### RuC3Br2O3 (C2/m): adjusting the pressure to obtain a set minimum direct gap

For RuC3Br2O3 (C2/m), the pressure was varied to bring the minimum direct gap to 2.191 eV, within 0.006 eV. Each run was an optB88-vdW calculation in VASP 6.6.1. The atomic positions and cell shapes came from an earlier relaxation with HSE06+D3. Runs were possible only at the settings 0, 2, 4 and 8 GPa, so the calculations were limited to these values.

The first setting tried was 0 GPa, and the result was 2.275 eV.

With the first result too high at the outermost setting, only one direction was left to search. I then ran 4 GPa, and it gave 2.192 eV.

This result was close enough to the target of 2.191 eV, and the search was stopped after two runs.